Problem: determine the share of C replaced by B that gives ScTaC2 (Pmmn) a density of states near the Fermi level of 0.165 states/eV per atom ± 0.006 states/eV per atom. Method: PBEsol, as run in VASP 6.6.1. Only the settings 0, 6.25, 12.5 and 25 % can be computed.

The search starts at 6.25 %. The result there is 0.199 states/eV per atom. This is too high. One run does not show which direction to take, so a second run is made at 12.5 %, giving 0.227 states/eV per atom.

The result moved in the wrong direction. A run at 0 %, on the other side, gives 0.163 states/eV per atom. The target is reached within the tolerance after three runs, and the search ends here.